**Finding the biaxial strain in the (0001) plane at which GaAlAs2 (R3m) reaches a target band gap**

We look for the biaxial strain in the (0001) plane at which GaAlAs2 (R3m) has a band gap of 0.284 eV. A difference of 0.020 eV is allowed. The runs use PW91 in GPAW. Only a fixed set of settings can be used. These are -1, 0, +1 and +2 %.

The first run, at 0 %, gives 0.662 eV. This is too high. One run does not show which way to go, so we try +2 %. It gives 0.290 eV. It is within the tolerance. So two runs were enough to reach the target.